**Screening of films with (11-20) faces for a given ionisation energy**

Which of 10 films with (11-20) faces has an ionisation energy of 6.3 eV, within 0.1 eV? Candidates are run in turn with PBE in GPAW.

Earlier calculations give the following values of band gap for the candidates.

\begin{tabular}{lrrr}
\hline
candidate & crystal structure & film & band gap (eV) \\
\hline
InTlP2(11-20) & R3m & 10.7 Å & 0.5 \\
GeTe(11-20) & – & 13 Å, Ge at the surface & 0.7 \\
Be2Cd2TeS3(11-20) & P3m1 & 9.8 Å & 1.4 \\
CdMoSnO6(11-20) & P312 & 10.7 Å & 1.9 \\
Cd2SeS(11-20) & R-3m & 7.9 Å & 0.3 \\
SrPbCl4(11-20) & R-3m & 7.5 Å & 3.5 \\
Rb2SnF6(11-20) & P-3m1 & 9.3 Å & 4.9 \\
GaCuAsBr(11-20) & R3m & 8.1 Å & 1.3 \\
SnPbTeS(11-20) & R3m & 4.4 Å & 1.3 \\
CaGaGeH(11-20) & P3m1 & 8.3 Å & 0.6 \\
\hline
\end{tabular}

The choice of candidates follows a trend seen earlier for films with (11-20) faces. Where the band gap is larger, the ionisation energy is mostly higher as well.

Run 1: CaGaGeH(11-20), 4.1 eV. The value falls short of the target. Next is SrPbCl4(11-20), which has a larger band gap (3.5 eV). Result: 6.3 eV. This is the crystal that was looked for, and the search ends.